This entry searches 10 crystals of space group P-4 for one with a density of 3.53 g/cm³, allowing 0.10 g/cm³. I calculate candidates in turn with PET-OMAD-S, using UPET 0.3.1.

Here is the mean atomic mass of each candidate, known beforehand.

| candidate | mean atomic mass (u) |
|---|---|
| Ga3In5N8 | 56 |
| ZnHgSiSe2S2 | 74 |
| AlGaAg2Se2S2 | 67 |
| Hf3Si5C8 | 48 |
| Ti3Si5C8 | 24 |
| Zn4Si3GeN8 | 33 |
| Zr3Si5C8 | 32 |
| Ta3Si5C8 | 49 |
| Si3GeO8 | 24 |
| AlAgSeS | 61 |

Among crystals of space group P-4, the mean atomic mass and the density have mostly risen together in earlier results: where the mean atomic mass is higher, the density is usually higher. The search uses this as a guide. The calculation for Ga3In5N8, the first candidate, gives 6.71 g/cm³. Since the value is too high, a lower mean atomic mass is needed. Ti3Si5C8 has 24 u and gives 3.48 g/cm³. So this is the crystal that fits the target of 3.53 g/cm³. The search ends after two runs.